Which of 13 films with (010) faces reaches an ionisation energy of 5.24 eV, to within 0.10 eV? Candidates are calculated in turn with HSE06@PBE in GPAW. Structural relaxation preceded these calculations and used PBEsol.

The table below lists the band gap of every candidate, taken from earlier calculations.

```
candidate         crystal structure                    film  band gap (eV)
InBiS3(010)                  P2_1/m                   3.9 Å          2.997
MgSnO2(010)                  P2_1/m                   7.0 Å          2.730
GaAl3N4(010)                     Cm                   7.8 Å          3.739
SrCa3O4(010)                   C2/m                   3.4 Å          3.576
GaHO2(010)                     Pnma                   7.4 Å          4.300
Al2Ga3As5(010)                   Cm                   6.0 Å          0.853
BiF3(010)                      Pnma                  10.8 Å          6.065
Si2Ge(010)                     Imma         5.8 Å, H-capped          2.012
Al2GaP2N(010)                     –  12 Å, N at the surface          1.498
Al3As2P(010)                     Cc                  11.9 Å          1.681
GaAlAs2(010)                     Cm                  10.1 Å          1.359
SnPb2TeSe2(010)                Imm2                   6.2 Å          1.228
Al3Ga2As3P2(010)                 Cm                   5.9 Å          0.988
```

For films with (010) faces, earlier results link a larger band gap with a higher ionisation energy in most cases, which indicates where to look next.

For SnPb2TeSe2(010), the first candidate, the result is 4.32 eV.

The value is too low, which points to a larger band gap. The next candidate, Si2Ge(010) at 2.012 eV, gives 4.90 eV.

A linear estimate from the last two results places the target near a band gap of 2.472 eV. The closest remaining candidate is MgSnO2(010) (2.730 eV), which yields 5.33 eV.

This is the crystal sought, and the search ends.